Among 11 crystals that contain strontium, we want one with a formation energy of -3.10 eV/atom, accepting a deviation of up to 0.08 eV/atom. The candidates are run one by one with MACE-MPA-0 in MACE 0.3.16. The table below lists the volume per atom of each candidate, taken from earlier calculations.

| candidate | structure | volume per atom (Å³) |
|---|---|---|
| SrSc2ZrO6 | P4/mmm | 13.03 |
| BaSr5O6 | P-62m | 18.24 |
| SrCd2P2 | P-3m1 | 24.35 |
| BaSrHfSnO6 | I-4 | 14.26 |
| SrVS3 | P6_3/mmc | 20.96 |
| SrScCuS3 | Cmcm | 20.18 |
| SrHfAl2O6 | P4/mmm | 10.29 |
| BaSrCu4B4O12 | I422 | 13.77 |
| Ba2SrTi3O9 | Amm2 | 13.09 |
| BaSrHf2O6 | P4/mmm | 14.53 |
| BaSrRu2O6 | Pmma | 12.99 |

Earlier results for crystals that contain strontium show that those with a larger volume per atom mostly have a higher formation energy. We use this to guide the choice of candidates.

1. The first candidate is SrVS3, and its formation energy comes out as -1.28 eV/atom.
2. The result is above the target, which points to a crystal with a smaller volume per atom. Next is BaSrRu2O6 (12.99 Å³), giving -1.88 eV/atom.
3. That is too high, so the next candidate should have a smaller volume per atom. We chose SrHfAl2O6, whose volume per atom is 10.29 Å³, and it gives -3.05 eV/atom.

This is within the tolerance, so this crystal is the one sought.